We want to find the isotropic strain at which the shortest interatomic distance of NaI (rock salt) reaches 3.244 Å, within 0.006 Å. To answer this, we run calculations with PBE in the unnamed code. The calculations are possible at -3, -2.5, -2, -1.5, -1, -0.5, 0, +0.5, +2 and +2.5 % and at no other setting.

At 0 %, our first run yields 3.264 Å. So far the result is too high. We know that stretching the lattice lengthens the bonds. This points to -1 %, which yields 3.231 Å.

Drawing a straight line through the last two results, we place the target at about -0.61 %. At -0.5 %, the nearest setting we can use, the result is 3.248 Å. Since the value is within the tolerance, the search ends.